Target longitudinal speed of sound in crystals of space group Cm: a candidate search

Which of 11 crystals of space group Cm has a longitudinal speed of sound of 5.52 km/s, within 0.10 km/s? This was determined by calculating the longitudinal speed of sound of one candidate at a time in SevenNet 0.13.0 with SevenNet-0.

Values of volume per atom known from earlier calculations are listed below for each candidate:

```json
[
  {"candidate": "AlB5Sb6", "volume per atom (Å³)": 19.752},
  {"candidate": "Si7Ge3", "volume per atom (Å³)": 21.298},
  {"candidate": "Al2In3As5", "volume per atom (Å³)": 27.012},
  {"candidate": "MgIn2Cd2SiO8", "volume per atom (Å³)": 13.153},
  {"candidate": "LuAlGaInO6", "volume per atom (Å³)": 11.957},
  {"candidate": "Hg5Se2S3", "volume per atom (Å³)": 28.544},
  {"candidate": "MgZn4O5", "volume per atom (Å³)": 12.390},
  {"candidate": "Si2Sn3", "volume per atom (Å³)": 29.203},
  {"candidate": "Cu4SiGeTe6", "volume per atom (Å³)": 27.069},
  {"candidate": "YSc3ZrHfO10", "volume per atom (Å³)": 14.379},
  {"candidate": "MgZn3Cd2O6", "volume per atom (Å³)": 13.764}
]
```

Earlier results for crystals of space group Cm indicate that those with a larger volume per atom mostly have a lower longitudinal speed of sound, and the choice was guided by this.

Starting with Hg5Se2S3, a value of 2.86 km/s is found.

To bring the result up, MgZn3Cd2O6 was tried, having a smaller volume per atom of 13.764 Å³. It gives 5.38 km/s.

A linear estimate from the last two results places the target near a volume per atom of 12.943 Å³. The closest remaining candidate is MgIn2Cd2SiO8, at 13.153 Å³, which gives 5.54 km/s.

The result lies within tolerance, so this is the crystal being searched for.